One candidate at a time, r2SCAN calculations in Quantum ESPRESSO give the density of states near the Fermi level of 10 crystals of space group P-6m2, with the aim of reaching 0.672 states/eV per atom within 0.020 states/eV per atom. The crystal structures had been relaxed with PBE+D3(BJ) before these calculations. The table below gives the known mean atomic mass of each candidate.

| candidate | mean atomic mass (u) |
|---|---|
| TaReS4 | 82.57 |
| NbWS4 | 67.50 |
| NbReS4 | 67.89 |
| AlPN2 | 21.49 |
| TaWS4 | 82.17 |
| VMoS4 | 45.86 |
| VWS4 | 60.50 |
| NbFeS4 | 46.17 |
| WMoP2Cl2 | 68.77 |
| VReS4 | 60.90 |

In earlier results for crystals of space group P-6m2, a higher density of states near the Fermi level is mostly found together with a higher mean atomic mass. This helps in picking the next candidate.

1. NbReS4 is calculated first. Its density of states near the Fermi level is 0.534 states/eV per atom.
2. This is too low, so a crystal with a higher mean atomic mass is next: TaReS4, whose mean atomic mass is 82.57 u. It gives 0.680 states/eV per atom.

With this, the search has found the crystal it was looking for after two runs.